## Screening crystals of space group P3m1 for a chosen elastic constant C11

I searched 12 crystals of space group P3m1 for one with an elastic constant C11 of 61 GPa, allowing 6 GPa either way. The elastic constant C11 of each candidate came from a separate SevenNet-0+D3(BJ) calculation in SevenNet 0.13.0. Previous calculations provide the mean nearest-neighbour distance of all candidates, as follows:

```
candidate      mean nearest-neighbour distance (Å)
Mg2Cd2TeSe3                                  2.612
Al4Se3S                                      2.410
Ga2Tl2TeSe3                                  2.628
Ga2In2Se3S                                   2.536
Zn4TeSeS2                                    2.395
ZnCdHgTe3                                    2.735
YAlO3                                        1.989
AlGa3In2Sb6                                  2.689
AlGaSbAs                                     2.525
ZrTiSe2S2                                    2.533
Mg2ZnCdS4                                    2.410
YSc3Al4In4N12                                2.172
```

The choice is guided by earlier results for crystals of space group P3m1: in those, a larger mean nearest-neighbour distance mostly came with a lower elastic constant C11. I started with Mg2ZnCdS4, which gives 89 GPa. This is more than the target, which points toward a larger mean nearest-neighbour distance. AlGaSbAs, with 2.525 Å, gives 86 GPa. Too high, so the next choice is a crystal whose mean nearest-neighbour distance is larger. That is Mg2Cd2TeSe3, at 2.612 Å, and it comes out at 64 GPa. That is close enough to 61 GPa, so the search stops with this crystal.